**Electron affinity across films that contain barium and choice of a crystal with the wanted value**

Among 10 films that contain barium, one with an electron affinity of 0.888 eV to within 0.060 eV was sought. Candidates were calculated one at a time with HSE06@PBE in GPAW. For every crystal, the structure entering these calculations had first been relaxed with PBE.

From earlier calculations, the band gap is already known for every candidate. These values are collected below.

| candidate | crystal structure | film | band gap (eV) |
|---|---|---|---|
| BaCO3(11-20) | R3m | 8.1 Å | 5.446 |
| Ba2SnO4(001) | I4/mmm | 20.2 Å | 3.785 |
| BaPbSeS(11-20) | R3m | 4.5 Å | 3.068 |
| BaCaF4(11-20) | R-3m | 8.4 Å | 7.498 |
| BaSrF4(11-20) | R-3m | 8.6 Å | 7.467 |
| BaSrO2(11-20) | R-3m | 3.8 Å | 3.227 |
| BaSiN2(001) | Cmce | 7.7 Å | 2.689 |
| BaI2(001) | Pnma | 10.8 Å | 5.039 |
| Ba2HfO4(001) | I4/mmm | 20.3 Å | 4.002 |
| BaAg2SnSe4(001) | I222 | 4.3 Å | 2.500 |

Among films that contain barium, a larger band gap has mostly gone with a smaller electron affinity in earlier results, and the choice of candidates follows this trend.

To begin, BaSrF4(11-20) is taken, giving an electron affinity of 0.791 eV. Since the value falls short, a candidate with a smaller band gap comes next. That is BaI2(001) (5.039 eV), which gives 2.237 eV. The value lies above the target. The search therefore moves to BaCO3(11-20), whose band gap of 5.446 eV is larger, and obtains 1.000 eV. Based on the results so far and the rule guiding the search, the sought crystal should have a band gap between 5.446 eV and 7.467 eV. None of the untried candidates falls in this interval, so the search ended without a match after three runs. The closest result was that of BaSrF4(11-20), at 0.791 eV.